Finding the thickness of a film with (11-20) faces that gives TaCu (R-3m) a target mean nearest-neighbour distance

At which thickness of a film with (11-20) faces does the mean nearest-neighbour distance of TaCu (R-3m) reach 2.5978 Å, within 0.0030 Å? You answer this with PBEsol calculations in Quantum ESPRESSO. Only the settings 5.5, 6.9, 8.3 and 9.7 Å are available for runs.

You start at 8.3 Å and obtain 2.5872 Å.

The value is below the target. A single run gives no direction, so you try 6.9 Å next and get 2.5797 Å.

The direction was wrong. A run at 9.7 Å, on the opposite side, gives 2.5981 Å.

That meets the target within the tolerance. The search ends here, after three runs.